This record asks which of 11 crystals of space group P4/mmm has a volume per atom of 13.291 Å³, to within 0.200 Å³. The volume per atom is calculated for one candidate at a time with PET-OMat-S in UPET.

Known values of mean atomic mass for all candidates:

```
candidate	mean atomic mass (u)
MnCo7	58.43
TaNbNi6	78.25
FeCo2SnC	60.89
La6AlSn	122.39
Zr3TiN4	47.20
MnSi2	37.04
DyGa5Co	81.44
La2ScFeO6	47.46
CuIr2	149.33
Ti3AlRu2	62.12
KNb4O5F	46.34
```

The choice was guided by earlier results for crystals of space group P4/mmm: where the mean atomic mass is higher, the volume per atom is mostly larger as well. First candidate: CuIr2, 15.455 Å³. Too high. Moving to a lower mean atomic mass, the search takes La6AlSn, at 122.39 u, which returns 31.505 Å³. The result for La6AlSn moved away from the target, against the rule of thumb, so mean atomic mass does not decide the matter on its own. The search continues. As the result exceeds the target, the next candidate has a lower mean atomic mass. MnSi2 (37.04 u) yields 13.314 Å³. That matches 13.291 Å³ closely enough, so the search stops after three runs.